There are 11 films that contain indium to choose from. We look for one with a band gap of 1.073 eV, within 0.060 eV, calculating one candidate at a time with PBEsol in VASP. The following table gives the mean nearest-neighbour distance of the candidates. The values come from earlier calculations.

| candidate | crystal structure | film | mean nearest-neighbour distance (Å) |
|---|---|---|---|
| InN(11-20) | wurtzite | 3.5 Å | 2.0538 |
| GaInAs2(100) | Pmn2_1 | 12.4 Å | 2.4847 |
| In3As2P(010) | Imm2 | 19.2 Å | 2.5743 |
| AlIn2AsP2(010) | Cm | 4.1 Å | 2.3944 |
| InAlN2(010) | Cm | 5.0 Å | 1.9070 |
| ScAl3In2N6(10-10) | P31m | 4.9 Å | 1.8937 |
| SrIn2(10-11) | P6_3/mmc | 7.6 Å | 3.0927 |
| AlIn2As3(100) | Imm2 | 4.2 Å | 2.4772 |
| MgIn2Sb(010) | Cm | 4.1 Å | 2.8984 |
| ScInTeS(11-20) | – | 7 Å, Te at the surface | 2.6789 |
| MgIn(110) | – | 9 Å, In at the surface | 3.1475 |

Among films that contain indium, a larger mean nearest-neighbour distance has in earlier results mostly gone together with a smaller band gap. The search draws on this tendency.

Starting with InAlN2(010), we obtain 0.804 eV. The value lies below the target. A smaller mean nearest-neighbour distance is called for, and ScAl3In2N6(10-10), at 1.8937 Å, gives 1.043 eV. This meets the target of 1.073 eV within the tolerance. The crystal sought has been found after two runs.